Screening crystals that contain vanadium for a target mean nearest-neighbour distance

The search covers 13 crystals that contain vanadium for a mean nearest-neighbour distance of 2.4448 Å ± 0.0300 Å. Each candidate is calculated separately with PBE in VASP 6.6.1. Known mean atomic mass for all candidates is listed below.

```
candidate,mean atomic mass (u)
V6RuGe (Pm-3),59.92
VH (rock salt),25.98
V2CdGeO6 (R3),38.29
VRuO4 (Cmmm),36.00
LiVC2O6 (R32),17.79
V3CrO8 (C2/m),27.73
TaVSe5 (Pmn2_1),89.54
TiTaVMoSi8 (Pmm2),50.03
ScVMo2 (P2/m),71.95
Ba2VInO6 (P4/mmm),53.64
VPt2 (Immm),147.03
VFeIrGe (F-43m),92.91
VMn (CsCl type),52.94
```

In earlier results for crystals that contain vanadium, the mean atomic mass and the mean nearest-neighbour distance mostly rise together. A candidate with a higher mean atomic mass is therefore expected to have a larger mean nearest-neighbour distance.

First run: VH, giving 1.9729 Å. The result is below target. Next is ScVMo2, with a higher mean atomic mass of 71.95 u, giving 2.6815 Å. From a straight line through the last two points, the target lies at a mean atomic mass of roughly 56.59 u. Ba2VInO6, with 53.64 u, comes closest and gives 2.1576 Å. Linear estimate: mean atomic mass near 63.68 u. The nearest remaining candidate, V6RuGe at 59.92 u, gives 2.4340 Å. With this result inside the tolerance, this crystal is the answer. The search ends.